We look for a volume per atom of 53.964 Å³, to within 0.700 Å³, among 13 crystals of space group R-3c, calculating the candidates one by one with PBE in Quantum ESPRESSO. The table below lists the known mean atomic mass of each candidate.

```
candidate  mean atomic mass (u)
TaAl5                        53
Cs4PbI6                     136
YBO3                         30
CdSiO3                       38
YFeO3                        39
YAlO3                        33
In2Se3                       93
KBiO3                        59
YTiO3                        37
Y2O3                         45
La2O3                        65
Sc2O3                        28
CuBiO3                       64
```

To choose the next candidate, we rely on a trend seen in earlier results for crystals of space group R-3c: a higher mean atomic mass mostly comes with a larger volume per atom.

For the first candidate, YFeO3, the calculation gives 11.497 Å³. Since this falls short, the next candidate should have a higher mean atomic mass. We take In2Se3, with 93 u, and get 26.689 Å³. To bring the result up, we choose Cs4PbI6, whose mean atomic mass is higher at 136 u. The calculation gives 54.398 Å³. With this result inside the tolerance, the search has found its crystal after three runs.